We seek the share of Ca replaced by Li at which Ca (fcc) has a density of 0.5 g/cm³, within 0.1 g/cm³. The calculations use PBEsol in SIESTA 5.4.2. The available settings are 0, 25, 50, 75 and 100 %. No others can be used.

First run: at 0 %, the value is 1.7 g/cm³.

An extreme setting was tried first. The value there is too high. Only one direction is left open. Setting 50 % is run next. It yields 1.3 g/cm³.

The last step went the right way but not far enough. So the next run is at 75 %, further on. It gives 1.0 g/cm³.

The direction was right, the step too short. We go on to 100 %. The value is 0.6 g/cm³.

This is close enough. The search is complete after four runs.